From a set of 14 crystals of space group Pmm2, a crystal with a band gap of 0.7 eV, within 0.1 eV, is to be found. For this, LAK calculations in VASP are carried out on one candidate after another. The following table gives, for each candidate, the formation energy taken from earlier calculations.

```
candidate,formation energy (eV/atom)
MgZnTeSe,-0.9422
MgCdSeS,-1.2160
BaHf2PbO6,-3.3558
VWC2,-0.0819
Al4As3P,-0.6250
Mg2TiSnO6,-2.5281
CoNiSiGe,-0.0177
KYSO,-2.3514
BaTi2PbO6,-3.0483
TiWC2,-0.0710
BaSn2PbO6,-2.1383
CaPbPBr,-1.0165
MgHgTeSe,-0.5970
CdHgSeS,-0.4696
```

Earlier results show a trend for crystals of space group Pmm2: those with a higher formation energy mostly have a smaller band gap. Candidates are chosen with this in mind.

The first calculation concerns BaHf2PbO6. Its band gap comes out at 4.1 eV.

To bring the result down, a candidate with a higher formation energy is needed. The next calculation is for CdHgSeS, with a formation energy of -0.4696 eV/atom, and gives 0.4 eV.

The straight line defined by the two most recent results reaches the target at a formation energy near -0.7036 eV/atom. Accordingly, Al4As3P is calculated next, its formation energy of -0.6250 eV/atom being the closest among those left. The result is 2.1 eV.

This is above the target, so a crystal with a higher formation energy is taken next. The choice is MgHgTeSe, whose formation energy is -0.5970 eV/atom, and it gives 0.8 eV.

The crystal thus meets the target of 0.7 eV, and the search concludes.